Search over strain along [100] under uniaxial stress for a specified volume per atom of CuBiSeO (P4/nmm)

We require the strain along [100] under uniaxial stress that brings the volume per atom of CuBiSeO (P4/nmm) to 17.43 Å³ (tolerance 0.01 Å³). Runs were made with UPET 0.3.1 at the PET-MAD-S 1.6 level. The settings that can be calculated are -1.6, -0.8, 0, +0.8 and +1.6 %. Values in between cannot be run.

The first run, at -0.8 %, gives 17.35 Å³. Because stretching a crystal usually gives it more volume, a value that is too low points towards 0 %. That setting is run next and yields 17.39 Å³. Drawing a straight line through the two most recent results puts the target near +0.80 %. At +0.8 %, the closest available setting, the result is 17.43 Å³. This meets the target of 17.43 Å³ within tolerance. The search is complete after three runs.